## Determination of the thickness of a film with (10-10) faces required for a given electron affinity of AlN (wurtzite)

This section determines, by calculation with PBE+D3(BJ) in GPAW, the thickness of a film with (10-10) faces that gives AlN (wurtzite) an electron affinity of 2.87 eV to within 0.01 eV. Before these calculations, the structures were relaxed with LDA. At settings other than 5.4, 10.7, 16.1 and 21.4 Å, no runs could be done.

At 5.4 Å, the first calculation yields 3.02 eV.

The first run was made at one end of the available range of settings, and its value was too high. Only settings on one side therefore remain, and the next run, at 10.7 Å, gives 2.87 eV.

This lies within the tolerance, and the search ends after two runs.